### Selection by maximum zone-centre phonon frequency without LO shift among crystals that contain sulfur

This entry records a search among 14 crystals that contain sulfur for one with a maximum zone-centre phonon frequency without LO shift of 715.82 cm⁻¹, to within 20.00 cm⁻¹. Candidates are calculated one after another using PBEsol in VASP.

The table below lists the volume per atom of the candidates, taken from previous calculations.

| candidate | structure | volume per atom (Å³) |
|---|---|---|
| SnS2 | rutile | 23.2 |
| CuSiSbS | R3m | 21.4 |
| Cd3HgSeS3 | Pm | 25.8 |
| GaBiSO6 | P312 | 11.3 |
| Ge2SnS3 | Immm | 20.6 |
| Ge3SeS2 | P-3m1 | 19.8 |
| NaLiZnS2 | I-4m2 | 18.3 |
| NaLiS | P4/nmm | 17.2 |
| Mg4Se3S | P-6m2 | 23.5 |
| Na2Be3S4 | P-6m2 | 19.9 |
| LuTlS2 | R-3m | 24.0 |
| Mg2AlCuS4 | I-42m | 20.2 |
| MgCd2SeS2 | I-4m2 | 25.1 |
| Co3S4 | Fd-3m | 13.7 |

Among crystals that contain sulfur, a larger volume per atom has in earlier results mostly gone with a lower maximum zone-centre phonon frequency without LO shift, and the selection is made accordingly. First, Ge3SeS2 was calculated, giving 252.84 cm⁻¹. The value lies below the target. The next calculation was for GaBiSO6, which has a smaller volume per atom (11.3 Å³), and the result was 729.65 cm⁻¹. This identifies the crystal in question, and no further candidates were examined.